Adjusting the pressure to set the bulk modulus of IrO2 (rutile)

At which pressure does the bulk modulus of IrO2 (rutile) reach 338.49 GPa, within 3.00 GPa? Calculations with PET-OMAD-S in UPET answer this. Only a discrete set of settings can be examined here, namely 0, 3, 6, 9 and 12 GPa.

We begin at 9 GPa and obtain 325.46 GPa. The value is too low. Since one run alone does not show which way to go, we make a second at 12 GPa, which gives 338.22 GPa. That is within the tolerance, and the search stops here.